The question was at which share of Nb replaced by Ta the lattice parameter a of NbN (I4_1md) reaches 2.922 Å, to within 0.001 Å. I've tried to answer it with rSCAN calculations in VASP. Bear in mind that the only settings available for runs are 0, 25, 50, 75 and 100 %.

At 25 %, the starting point, the result was 2.917 Å. Too low, then, though from one point there's no telling which way to go. I therefore did a second run at 75 %, which came out at 2.907 Å. The result got worse rather than better, so I tried the opposite direction with a run at 0 %, which gave 2.922 Å. That falls within the tolerance, so no further runs were needed.